Goal: the pressure at which MgO (P6_3/mmc) has a volume per atom of 10.442 Å³, within 0.050 Å³. Calculations with r2SCAN in the unnamed code. Settings other than 0, 4, 8, 12 and 16 GPa cannot be run.

First run at 12 GPa: 10.205 Å³. The value is too low. Since pressure lowers the volume per atom, the next setting is 8 GPa, which gives 10.439 Å³. The target of 10.442 Å³ is met within tolerance, so the search stops here.